For Fe3Co10Pt (P3m1), the biaxial strain in the (0001) plane is varied until the density reaches 10.36 g/cm³, within 0.03 g/cm³. Each value comes from PBEsol in the unnamed plane-wave code. The calculations can be run at -2, -1, 0, +1 and +2 % and at no other settings.

Starting at 0 %, the result is 10.24 g/cm³.

Stretching a crystal usually lowers its density. With the value so far too low, the search continues at -1 %, which yields 10.38 g/cm³.

With this result inside the tolerance, the search is complete.